### The strain along [010] under uniaxial stress at which Ga4SbAs2P (Amm2) reaches a desired uniaxial stress

To find where the uniaxial stress of Ga4SbAs2P (Amm2) comes to -1.55 GPa, within 0.20 GPa, we vary the strain along [010] under uniaxial stress and calculate each setting with PBE in VASP. We can compute the crystal only at -2, -1, +1 and +2 %.

The search opens at -2 % with a result of -2.08 GPa.

The current value is too low. It is known that more stretching needs more tensile stress, so the search shifts to +1 % and finds 0.97 GPa.

Since the runs at -2 % and +1 % bracket the target, the next one goes to -1 %, which yields -1.01 GPa.

The target of -1.55 GPa falls in the gap between neighbouring settings -2 % and -1 %, and both results miss it by more than the tolerance. The search therefore settles on the nearer one, -2 %, with -2.08 GPa, and notes that a straight line between the two results meets the target at about -1.5 %.